### Dependence of the mean nearest-neighbour distance of Nb3WSeS7 (P3m1) on the pressure and search for a target value

Calculations with PBE+D3(BJ), performed in VASP 6.6.1, are used to find the pressure that brings the mean nearest-neighbour distance of Nb3WSeS7 (P3m1) to 2.4541 Å within 0.0010 Å. Runs are possible at 0, 1.5, 3 and 6 GPa only, and no other settings were considered.

At 3 GPa, a value of 2.4474 Å is obtained.

The last value was found to be too low. This points to the side of 0 GPa, because pressure usually brings the atoms closer together, and a value of 2.4601 Å was obtained with that setting.

Assuming a linear dependence between the last two points, the target would be reached at about 1.4 GPa. At 1.5 GPa, the nearest setting available, 2.4535 Å is obtained.

This is within the tolerance of the target, 2.4541 Å, and the search was ended after three runs.

All runs described above are listed in the following table in the order in which they were performed.

| pressure (GPa) | mean nearest-neighbour distance (Å) |
|---|---|
| 3 | 2.4474 |
| 0 | 2.4601 |
| 1.5 | 2.4535 |